# Searching crystals of space group F-43m for a target mean nearest-neighbour distance

Which of 13 crystals of space group F-43m has a mean nearest-neighbour distance of 2.739 Å, within 0.040 Å? The mean nearest-neighbour distance is calculated for one candidate at a time. The calculations use r2SCAN in the unnamed code.

For each candidate, the mean atomic mass is known in advance. It is shown below.

| candidate | mean atomic mass (u) |
|---|---|
| TaTeS | 114 |
| TiAlCuW | 81 |
| HfTaAl4 | 78 |
| TiNi4PbO8 | 44 |
| TaAlWMo | 122 |
| Mg2ZnTl | 80 |
| K2InBO4 | 33 |
| LaHfAlPbO6 | 65 |
| MgScTlAg | 95 |
| NbMnAlCo | 58 |
| Si7SnC8 | 26 |
| Cd4SiSnO8 | 52 |
| In5AuSe8 | 100 |

The choice is guided by earlier results. In crystals of space group F-43m, the mean atomic mass and the mean nearest-neighbour distance mostly rise together. A higher mean atomic mass points to a larger mean nearest-neighbour distance. MgScTlAg is calculated first. The result is 2.990 Å. Too high. The next candidate needs a lower mean atomic mass. That is HfTaAl4, at 78 u. Its result is 2.730 Å. This is the crystal we were looking for.